# Search over biaxial strain in the (0001) plane for a chosen band gap of GaIn3O6 (R3)

The task is to find the biaxial strain in the (0001) plane at which the band gap of GaIn3O6 (R3) reaches 1.23 eV, within 0.02 eV. Each run is a PBEsol calculation in VASP 6.6.1. The workflow accepts -1.5, -0.75, 0, +0.75 and +1.5 % as settings and no others.

Starting at 0 %, the run returns 1.32 eV. The value is above the target, and the direction is not yet known. A second run is made at +1.5 %, giving 1.14 eV. From the last two runs, a linear estimate places the target at about +0.75 %. At +0.75 %, the nearest setting available, the result is 1.23 eV. This value is close enough to the target, and the search stops here.

The table below lists all runs described above, in the order in which they were made.

<table>
<tr><th>strain (%)</th><th>band gap (eV)</th></tr>
<tr><td>0</td><td>1.32</td></tr>
<tr><td>1.5</td><td>1.14</td></tr>
<tr><td>0.75</td><td>1.23</td></tr>
</table>